Biaxial strain in the (10-10) plane required for a target volume per atom in GaInSbN (R3m)

For GaInSbN (R3m), the biaxial strain in the (10-10) plane giving a volume per atom of 22.64 Å³, within 0.02 Å³, was sought. The runs used SevenNet-l3i5 in SevenNet. Runs were available for 0, +0.8, +1.6 and +2.4 %, and only for these.

At 0 %, the starting point, the result was 22.52 Å³. The result up to this point was too low, and stretching a crystal usually gives it more volume. The search accordingly moved to +1.6 %, where the value was 22.77 Å³. A linear estimate from the last two runs put the target at about +0.77 %. The run was made at +0.8 %, the closest setting available, and gave 22.65 Å³. This lay close enough to 22.64 Å³, and the search was ended after three runs.